Here we search for the biaxial strain in the (001) plane that gives CuSn5O6 (P4mm) an in-plane stress of -4.8 GPa, within 0.4 GPa, using rev-vdW-DF2 in VASP. Only the settings -2.4, -1.2, +1.2 and +2.4 % are available for runs.

A first run at -1.2 % gives -2.3 GPa. So far the result is too high. We know that more stretching needs more tensile stress, so we move to -2.4 % and get -4.9 GPa. This meets the target within the tolerance, and the search ends. For exactly -4.8 GPa, interpolation between the runs gives about -2.35 %.